Goal: a mean nearest-neighbour distance of 2.328 Å (within 0.001 Å) for AlP (wurtzite), to be reached by adjusting the thickness of a film with (11-20) faces. All runs used PET-OMAD-S+D3(BJ) in UPET 0.3.1. We could run the calculations at 3.9, 7.8, 11.7 and 15.5 Å, and at no other settings.

Started at 3.9 Å. Result: 2.303 Å. The first run had used a setting at one end of the range, and its result was too low. Only settings on one side were left, so 11.7 Å came next. It gave 2.328 Å. The search ended here, since the result was inside the tolerance. Total: two runs.